# Films that contain silicon screened by electron affinity

Here the question is which of 12 films that contain silicon reaches an electron affinity of 2.34 eV, give or take 0.10 eV. The electron affinity is computed for one candidate at a time, with HSE06@PBE in GPAW. The atomic positions and cell shapes had already been relaxed with r2SCAN, not with the method used for these calculations.

The table below gives the band gap for each candidate, taken from earlier calculations.

| candidate | crystal structure | film | band gap (eV) |
|---|---|---|---|
| Si3Sn(100) | Pmn2_1 | 6.0 Å, H-capped | 2.04 |
| SiGe2Sn(110) | I-42d | 4.2 Å, H-capped | 2.56 |
| Si2Ge2H(0001) | – | 13 Å, H-capped, H at the surface | 1.29 |
| Si2Ge2F(0001) | – | 13 Å, H-capped, F at the surface | 1.15 |
| NaLiSiH6(110) | F-43m | 5.0 Å | 3.23 |
| SiGe2(100) | Imma | 4.0 Å, H-capped | 2.86 |
| SiSn(0001) | P-6m2 | 20.9 Å, H-capped | 0.74 |
| CaLi2SiO4(100) | I-42m | 7.6 Å | 5.37 |
| Si2Ge2Cl(0001) | – | 13 Å, H-capped, Cl at the surface | 1.12 |
| MgSiO3(001) | C2/c | 7.4 Å | 4.93 |
| SiC(11-20) | wurtzite | 9.2 Å, H-capped | 3.81 |
| Mg2Si(111) | antifluorite | 14.6 Å | 0.89 |

We can use a trend from earlier results for films that contain silicon: those with a larger band gap mostly show a smaller electron affinity.

First, Si2Ge2H(0001) is calculated, with a result of 3.36 eV. Because the last result is too high, the next choice is SiGe2Sn(110), a crystal with a larger band gap (2.56 eV). It gives 2.72 eV. We next take NaLiSiH6(110), whose band gap of 3.23 eV is closest to the linear estimate of 3.31 eV from the last two results. It gives 2.41 eV. This matches the target of 2.34 eV within the tolerance, so this crystal is the one we were looking for, found after three runs.